We ask what volume per atom brings the pressure of BeS (zinc blende) to −3.3 GPa, allowing a deviation of 0.4 GPa. The answer is sought through calculations with BLYP+D3(BJ) in the unnamed code. Runs are possible at no settings other than 13.261, 13.814, 13.967 and 14.261 Å³, so the question can be answered only to within the spacing of this set.

A first calculation at 13.814 Å³ yields 0.0 GPa. It is known that a smaller volume means a higher pressure. With the current value too high, this fixes the side on which the search must continue, and the run with 13.967 Å³ returned −1.1 GPa. On a linear estimate based on the last two runs the target lies at roughly 14.27 Å³. Of the settings available, 14.261 Å³ comes closest, and there the result is −3.1 GPa. The value is within the tolerance, so the search stops at this point.

A complete record of the runs, listed in the order of their execution, is given in the table below.

| volume per atom (Å³) | pressure (GPa) |
|---|---|
| 13.814 | 0.0 |
| 13.967 | −1.1 |
| 14.261 | −3.1 |